Using UPET with PET-OMat-S, a series of runs for SiGe (P6_3/mmc) was made to locate the strain along [11-20] under uniaxial stress that gives a volume per atom of 21.76 Å³ to within 0.03 Å³. Only the settings -2.4, -1.2, 0, +1.2 and +2.4 % were accessible in the calculations.

At +1.2 %, the initial value is 22.09 Å³.

Given that stretching a crystal usually gives it more volume, and that the value so far is too high, the next setting is 0 %. It gives 21.94 Å³.

A straight line through the last two runs reaches the target at about −1.4 %. The nearest available setting is −1.2 %, which gives 21.77 Å³.

Since this is within the tolerance, no further runs are needed, and the search is complete after three runs.